Search among crystals of space group Imm2 by band gap

Calculations with rSCAN in GPAW, done for one candidate at a time, are used to find which of 12 crystals of space group Imm2 has a band gap of 1.59 eV, within 0.08 eV. Geometries come from an earlier relaxation with r2SCAN.

The following table lists the known mean atomic mass of every candidate.

```
candidate    mean atomic mass (u)
Al2GaAsP2                   43.43
AlIn2AsP2                   65.58
HfTi2SnO8                   43.41
GaIn2As3                    87.35
CsRbPdBr5F                  82.59
YScInN3                     48.45
CsRbPdIBr5                  94.58
Si2GeSnO8                   31.29
CsRbPdBr5Cl                 84.42
In3AsPN                     77.39
YScGaN3                     40.93
GaIn2P3                     65.38
```

Among crystals of space group Imm2, a higher mean atomic mass has mostly gone with a smaller band gap in earlier results, and the search uses this as a guide.

The first candidate is HfTi2SnO8, with a band gap of 2.32 eV. Since the result is too high, the next candidate has a higher mean atomic mass. GaIn2P3, with 65.38 u, gives 1.25 eV. For YScInN3, chosen for its lower mean atomic mass of 48.45 u after a result that was too low, the calculation gives 1.61 eV. That is close enough to 1.59 eV, so the search stops after three runs.